Among 11 crystals that contain aluminium, the aim was to find one with a band gap of 7.3 eV within 0.2 eV. The band gap was calculated for one candidate at a time with HSE06 in the unnamed plane-wave code. The mean atomic mass was already known for every candidate and is listed below.

```
candidate,structure,mean atomic mass (u)
LaAlO3,cubic perovskite,42.8
AlN,wurtzite,20.5
Al2GaP3,Imm2,36.1
LaAlO3,R-3c,42.8
Al4C3,R-3m,20.6
AlP,wurtzite,29.0
Al2O3,R3m,20.4
MgAl2O4,spinel,20.3
Al2GaP3,I-4m2,36.1
TiAl3,I4/mmm,32.2
AlSb,zinc blende,74.4
```

Earlier results for crystals that contain aluminium had shown a tendency for those with a higher mean atomic mass to have a smaller band gap, and the search made use of this.

The first candidate was Al2GaP3 (Imm2), for which the band gap came out as 2.3 eV. Since the value fell short of the target, the next candidate had a lower mean atomic mass. This was MgAl2O4 (20.3 u), which gave 7.2 eV. This crystal was therefore the one sought, and the search ended.